Which share of Te replaced by Se puts the Young's modulus of NaSc2AgTe4 (P4/mmm) at 92.3 GPa, within 4.0 GPa? Calculations with PET-MAD-S 1.6 in UPET settle it. Runs are only available at 25, 50, 75 and 100 %.

First run at 25 %, result 74.0 GPa. Since the starting run used an extreme setting and fell short, everything left lies on one side of it. 75 % is next and gives 102.0 GPa. The last two runs, joined by a straight line, put the target near 58 %. The closest available, 50 %, gives 84.1 GPa. There is no setting that hits 92.3 GPa. It falls between the results of the adjacent settings 50 % and 75 %, both outside the tolerance. Closest: 50 %, with 84.1 GPa. By linear interpolation the target corresponds to about 61 %.